Transverse strain of InP (zinc blende) as a function of strain along [111] under uniaxial stress

At which strain along [111] under uniaxial stress does the transverse strain of InP (zinc blende) reach 0.3 %, within 0.1 %? PBEsol calculations in VASP answer this. Calculations are available only at -2, -1, +1 and +2 %.

The first run, at +2 %, gives -0.4 %. The last result is too low. As a crystal that is stretched in one direction usually shrinks across it, the next candidate is -1 %, whose run gives 0.2 %. The result meets the target of 0.3 % within the tolerance. The search is complete.